Using optB88-vdW in SIESTA 5.4.2, we calculate the elastic constant C12 of 9 crystals that contain strontium one by one until one comes within 4 GPa of 30 GPa.

Here is the formation energy of each candidate, taken from earlier calculations.

| candidate | structure | formation energy (eV/atom) |
|---|---|---|
| SrGe2 | I4/mmm | -0.3517 |
| SrSi2 | I4/mmm | -0.0626 |
| SrTaO3 | cubic perovskite | -3.3813 |
| SrZnO2 | P4/mmm | -2.3116 |
| Sr3SnO | Pm-3m | -1.8263 |
| SrCuO2 | P4/mmm | -2.0579 |
| SrPbF4 | R-3m | -3.5830 |
| BaSrF4 | R-3m | -4.4037 |
| K2SrSb2O7 | I4/mmm | -1.9858 |

In earlier results for crystals that contain strontium, the crystals with a lower elastic constant C12 were mostly the ones with a higher formation energy, so we use the formation energy to guide the search.

1. The first candidate is SrTaO3, and its elastic constant C12 comes out as 89 GPa.
2. Too high, so the next candidate should have a higher formation energy. We take Sr3SnO (-1.8263 eV/atom) and get 25 GPa.
3. Drawing a straight line through the last two points, the target should be near a formation energy of -1.9478 eV/atom. We take K2SrSb2O7 (-1.9858 eV/atom), the nearest one left, and get 40 GPa.

We stopped here without a match. Going by the results so far and the rule we searched with, the crystal we want should have a formation energy between -1.9858 eV/atom and -1.8263 eV/atom, but none of the untried candidates falls in that range. The closest we got was Sr3SnO, at 25 GPa.